Search among magnesium vacancies in crystals that contain nitrogen by defect formation energy

Calculations with PET-OMat-S in UPET 0.3.1 are made, candidate by candidate, to find which of 9 magnesium vacancies in crystals that contain nitrogen reaches a defect formation energy of 3.62 eV within 0.10 eV.

The table below lists the outward shift of the neighbours of each candidate, taken from earlier calculations.

```
candidate     crystal structure                                       defect  mean outward shift of neighbours (Å)
Mg2SiGeN4                  P2_1   Mg vacancy (site 1 of 2), cell of 31 atoms                                  0.18
Mg3BN3                   P4/mmm   Mg vacancy (5-fold site), cell of 55 atoms                                  0.17
Mg4Si3SnN8                   C2   Mg vacancy (site 3 of 3), cell of 31 atoms                                  0.08
Sr3Mg3N4                   P2/m  Mg vacancy (10-fold site), cell of 29 atoms                                  0.30
Mg4Si2GeSnN8                 P1   Mg vacancy (site 2 of 4), cell of 31 atoms                                  0.09
MgGeN2                   Pna2_1                 Mg vacancy, cell of 31 atoms                                  0.16
Mg2SiSnN4                   I-4   Mg vacancy (site 2 of 2), cell of 31 atoms                                  0.22
MgSiN2                    I-42d                 Mg vacancy, cell of 31 atoms                                  0.14
KMgScN2                   P-4m2                 Mg vacancy, cell of 39 atoms                                  0.16
```

The choice is guided by earlier results for magnesium vacancies in crystals that contain nitrogen, in which a larger outward shift of the neighbours mostly came with a lower defect formation energy.

The defect formation energy of the Mg vacancy in Mg2SiGeN4, taken first, comes out as 6.00 eV. With the result too high, the Mg vacancy in Sr3Mg3N4 is calculated next, as its outward shift of the neighbours of 0.30 Å is larger. The value obtained is 3.26 eV. With the result too low, the Mg vacancy in Mg2SiSnN4 is calculated next, as its outward shift of the neighbours of 0.22 Å is smaller. The value obtained is 5.30 eV. For the target of 3.62 eV, the outward shift of the neighbours of the wanted crystal is placed between 0.22 Å and 0.30 Å by the results so far and the search rule. No remaining candidate was found in this range. Of the three runs made, the closest result was given by the Mg vacancy in Sr3Mg3N4, at 3.26 eV.